We search for the pressure at which the lattice parameter a of ZrHf5N6 (P-6m2) reaches 3.1253 Å within 0.0030 Å, computing each run with SevenNet-0 in SevenNet. The setup permits runs at 0, 4, 8 and 16 GPa. No intermediate or further settings enter the calculation.

At 0 GPa, the first calculation yields 3.1573 Å. The current value is too high. Since pressure usually shortens the lattice parameters, the search moves to 4 GPa, which gives 3.1401 Å. The last two runs define a line that meets the target at roughly 7.4 GPa. We take the nearest setting, 8 GPa, and get 3.1238 Å. That meets the tolerance, so no further run is needed.